We look for the thickness of a film with (100) faces at which Fe2As (P4/nmm) has a work function of 4.56 eV, within 0.01 eV. The runs use PBE in GPAW 26.7.0. Runs can be carried out at 3.7, 5.5, 7.3 and 9.2 Å and at no other setting.

The search begins at 5.5 Å, where the value is 4.50 eV. Too low. To find the direction, a second run follows at 7.3 Å, with the result 4.53 eV. Right direction, too short a step. The next run, at 9.2 Å, gives 4.56 eV. The tolerance is met, so no further run is needed.

All runs are summarised below, in the order of execution.

| thickness (Å) | work function (eV) |
|---|---|
| 5.5 | 4.50 |
| 7.3 | 4.53 |
| 9.2 | 4.56 |